Here are 10 crystals of space group I4/mmm. We want one whose density comes to 7.1 g/cm³, within 0.2 g/cm³. Candidates are calculated one after another with r2SCAN in VASP 6.6.1. The mean atomic mass of each candidate is known in advance, as the table shows:

```
candidate   mean atomic mass (u)
Pd                         106.4
Ge5Te4Se                    95.3
Cs2Rb2Br2O                  87.5
Sc2CuO4                     31.1
Ba2PbO4                     78.0
Sn3Te2S                    107.2
Ag3Sn                      110.6
GdRu2Si2                    83.1
SrPd2Sb2                   108.8
K6SeS2                      42.0
```

The choice of candidates draws on a trend seen in crystals of space group I4/mmm. There, a higher mean atomic mass mostly goes with a higher density.

1. First up is Sc2CuO4, with a result of 4.8 g/cm³.
2. The result is too low. The next pick is Ba2PbO4, with a higher mean atomic mass of 78.0 u. It returns 7.2 g/cm³.

That result is close enough to the target of 7.1 g/cm³. The search ends with this crystal.